The question here is at which biaxial strain in the (100) plane the density of HfTi2NbSi4 (Pmmm) reaches 6.41 g/cm³, within 0.01 g/cm³. I answered it with PBEsol calculations in GPAW 26.7.0. Keep in mind that we can run it at -0.75, 0, +0.75 and +1.5 %, and at no other setting.

The first setting tried was 0 %, and it gave 6.51 g/cm³. Up to now the value is too high. It is known that stretching a crystal usually lowers its density. Following that, the search moves on to +0.75 %, where the result is 6.46 g/cm³. A straight line through the last two runs reaches the target at about +1.50 %. The nearest setting available is +1.5 %, which gave 6.41 g/cm³. This result is close enough to 6.41 g/cm³, so no further runs are needed. The search took three runs in total.